We look among 12 crystals that contain tin for one whose net spin moment per atom is 0.201 μB, to within 0.040 μB. Each candidate is calculated separately with PBEsol in SIESTA.

From earlier calculations, the volume per atom of each candidate is already known:

```
candidate     structure  volume per atom (Å³)
MnNi2Sn         Heusler                  13.4
MnRuSn4            I422                  19.5
ScCoSn             Fmmm                  17.2
SrCaCo8Sn4         I422                  16.8
Fe3Sn        Cu3Au type                  13.3
VNi2Sn          Heusler                  13.4
CoCu2Ag3Sn2         R3m                  16.2
CoCu2SnS4            C2                  18.8
Sc2Co2SiSn         Fmm2                  15.7
ZrMn2SnO6            R3                  12.0
Co2AgSn            Pmm2                  14.4
Co2NiSn2S2         C2/m                  15.3
```

Earlier results on crystals that contain tin link the two properties. Where the volume per atom is larger, the net spin moment per atom is mostly smaller, and this guides which candidate to try.

1. First candidate: Co2AgSn. Its net spin moment per atom comes out at 0.592 μB.
2. Too high. So next a crystal with a larger volume per atom: CoCu2Ag3Sn2, whose volume per atom is 16.2 Å³. It gives 0.184 μB.

This is the crystal that was sought, with a value matching 0.201 μB.